For HfCl4 (P2/c), we searched for the strain along [001] under uniaxial stress yielding a volume per atom of 27.107 Å³ within 0.010 Å³, with each run calculated at the PBE+D3(BJ) level in GPAW. Runs can be carried out only at -1, -0.5, 0, +0.5 and +1 %, with no intermediate settings.

At 0 %, the initial run returns 26.985 Å³. So far the value is too low. It is known that stretching a crystal usually gives it more volume, and the search therefore continues with +0.5 %, for which we obtain 27.049 Å³. According to a linear estimate from the last two runs, the target is reached at about +0.95 %. At +1 %, the closest available setting, we find 27.108 Å³. The run at +1 % gives 27.108 Å³ and thus meets the target, which completes the search after three runs.